Which of 11 crystals of space group Fmmm had a mean nearest-neighbour distance of 2.60 Å, to within 0.01 Å, was determined by calculating one candidate at a time with PBEsol in GPAW. The known values of mean atomic mass for the candidates were:

\begin{tabular}{lr}
\hline
candidate & mean atomic mass (u) \\
\hline
GaTlTeSe & 120 \\
FeSiGe & 52 \\
Co7Pd & 65 \\
TiTaZnSi & 81 \\
Al & 27 \\
K2PtF4 & 50 \\
CdPdSi & 82 \\
CuGe2 & 70 \\
Cd2Sn5PbTe6Se2 & 122 \\
SiSn & 73 \\
Hf3TiSi2Ge2 & 98 \\
\hline
\end{tabular}

The choice of candidates followed earlier results for crystals of space group Fmmm, in which a higher mean atomic mass mostly came with a larger mean nearest-neighbour distance.

The first candidate, K2PtF4, gave a mean nearest-neighbour distance of 2.23 Å.

The value lay below the target. Hf3TiSi2Ge2, with a higher mean atomic mass of 98 u, was calculated next and gave 2.70 Å.

A linear estimate from the last two results placed the target near a mean atomic mass of 88 u. The closest remaining candidate was CdPdSi, at 82 u, which gave 2.64 Å.

From the last two results, a straight line gave a mean atomic mass of roughly 71 u for the target. CuGe2, with 70 u, was nearest among those left and gave 2.60 Å.

CuGe2 gave 2.60 Å, which met the target of 2.60 Å, and the search ended after four runs.